Finding the share of S replaced by Se that gives NbS2 (CdI2 type) the wanted lattice parameter c

We want to find the share of S replaced by Se at which NbS2 (CdI2 type) has a lattice parameter c of 5.874 Å, within 0.003 Å. The runs are done with r2SCAN+D3(BJ) in the unnamed plane-wave code. Keep in mind that calculations are available only at 0, 2.78, 5.56 and 12.5 %, so the answer has to be one of these settings.

The first run, at 5.56 %, gives 5.899 Å.
The value is above the target. With only one point we cannot yet tell the direction, so we try 0 %, which gives 5.876 Å.
This is within the tolerance, so the search stops here.